## Setting the volume per atom of CoNi3Si8 (C2/m) by adjusting the strain along [010] under uniaxial stress

We want the strain along [010] under uniaxial stress at which CoNi3Si8 (C2/m) has a volume per atom of 13.337 Å³, give or take 0.008 Å³, and find it with PBE in SIESTA. The runs are restricted to -1, 0, +1 and +2 %. No other settings can be used.

The search begins with a run at +1 %, giving 13.391 Å³.
The current value is too high. It is known that stretching a crystal usually gives it more volume, so 0 % is the sensible next step. The run at 0 % gives 13.332 Å³.
The result lies within the tolerance, which ends the search after two runs.
Interpolated between the runs, the setting for exactly 13.337 Å³ is about +0.08 %.